Films with (010) faces: picking a crystal by its electron affinity

The search covers 8 films with (010) faces. The goal is an electron affinity of 3.73 eV within 0.04 eV, calculated for each candidate in turn with PBEsol in the unnamed plane-wave code. For each candidate we already know the band gap from previous calculations, as the table shows.

```
candidate,crystal structure,film,band gap (eV)
ZnCd2Hg2S5(010),Cm,8.1 Å,1.30
AgSbSe(010),Pnma,4.3 Å,0.42
GaInN2(010),Cm,8.4 Å,0.79
AlGa2In3As3P3(010),Cm,6.1 Å,0.42
CdPbAsP(010),Cc,4.3 Å,0.81
Mg2SnS3(010),Immm,11.0 Å,1.69
CdSiN2(010),Pna2_1,10.0 Å,1.50
Ge3Sn3Te3SeS2(010),Cm,6.2 Å,0.45
```

The choice follows a trend from earlier results for films with (010) faces. Where the band gap is larger, the electron affinity is mostly smaller.

For AgSbSe(010), the first candidate, you obtain 4.54 eV.

The result lies above the target. You move to a larger band gap and pick ZnCd2Hg2S5(010) (1.30 eV), which yields 4.52 eV.

The value is too high. Next is Mg2SnS3(010), whose band gap of 1.69 eV is larger, and the result is 2.79 eV.

A straight line through the last two results puts the target at a band gap of about 1.48 eV. Of the candidates left, CdSiN2(010) comes nearest with 1.50 eV, and it gives 4.23 eV.

After four runs, the search stops. The results and the search rule put the band gap of the wanted crystal between 1.50 eV and 1.69 eV. No untried candidate falls in this window, so the search returns no crystal. Of all results, CdSiN2(010) comes closest, with 4.23 eV.